The biaxial strain in the (001) plane that gives MgSiO3 (C2/c) a chosen mean nearest-neighbour distance

The target is a mean nearest-neighbour distance of 1.697 Å for MgSiO3 (C2/c), within 0.001 Å. The setting to vary is biaxial strain in the (001) plane. Each run uses PW91 in VASP. The settings at which a calculation may be performed are restricted to -3, -1.5, 0, +1.5 and +3 %.

The first run is at 0 %. It gives 1.709 Å. So far the result was too high. It is known that stretching a crystal usually moves its atoms apart. That pointed to −3 % as the next setting. The run gave 1.697 Å. The target is met within the tolerance. That ends the search after two runs.